Finding the pressure at which BN (P6_3/mmc) reaches a chosen lattice parameter c

Here I looked for the pressure that gives BN (P6_3/mmc) a lattice parameter c of 6.37 Å, allowing a deviation of 0.04 Å. All runs used GFN1-xTB in tblite. Since the calculations can only be done at 0, 1, 2 and 4 GPa, the question really comes down to which of these settings gets closest.

The first run, at 4 GPa, gives 5.87 Å. The current result is too low, and pressure usually shortens the lattice parameters. Putting those two together, the next setting to try was 2 GPa. It gave 6.14 Å. If the value changed linearly, the target would be reached near 0.3 GPa. So the next run is at 0 GPa, the nearest setting available, giving 6.76 Å. Drawing a straight line through the last two results puts the target at roughly 1.3 GPa. The closest setting I could use is 1 GPa, and it gives 6.36 Å. The run at 1 GPa gives 6.36 Å, which is within the tolerance. That makes four runs altogether.

For reference, here is every run in the order it was done.

```
pressure (GPa)  c (Å)
4                5.87
2                6.14
0                6.76
1                6.36
```